## The Young's modulus we want: a search through crystals of space group P2 that contain chlorine

Which of 9 crystals of space group P2 that contain chlorine has a Young's modulus of 12.9 GPa, to within 0.2 GPa? I answer it with PET-OMat-S+D3(BJ) in UPET, one candidate after another.

Earlier calculations give the volume per atom for each candidate, listed below.

| candidate | volume per atom (Å³) |
|---|---|
| TaGaCl8 | 28.18 |
| HfTiCl8 | 26.17 |
| ZrHfCl8 | 27.54 |
| TaAlCl8 | 28.14 |
| TaBiCl8 | 29.20 |
| ScTaCl8 | 26.44 |
| HfVCl8 | 25.76 |
| HfSnCl8 | 27.55 |
| YTaCl8 | 27.94 |

The choice follows a trend from earlier results for crystals of space group P2 that contain chlorine: a larger volume per atom mostly comes with a lower Young's modulus. I start with TaBiCl8, which gives 11.4 GPa. Since the result lies below the target, I pick TaGaCl8, whose volume per atom is smaller at 28.18 Å³. It gives 10.8 GPa. Against the rule of thumb, TaGaCl8 takes me further from the target. Clearly more than the volume per atom matters. Since the result lies below the target, I pick ZrHfCl8, whose volume per atom is smaller at 27.54 Å³. It gives 15.4 GPa. From the last two results, a straight line gives about 27.89 Å³ for the volume per atom. I take YTaCl8 (27.94 Å³), the nearest candidate left, and get 12.9 GPa. It falls within the tolerance, so this crystal is the one, found after four runs.